What strain along [100] under uniaxial stress puts the minimum direct gap of Ge2TeS (Cm) at 0.797 eV? Within 0.005 eV is good enough. We try settings one by one with rev-vdW-DF2 in CP2K. We can't pick any setting we like. We can run at -2.4, -1.2, 0, +1.2 and +2.4 %, and only there.

First run: +1.2 %. Result: 0.823 eV.

The value is too high. To see which way it moves, we need a second run. At 0 % it's 0.800 eV. Close enough to 0.797 eV. We can stop.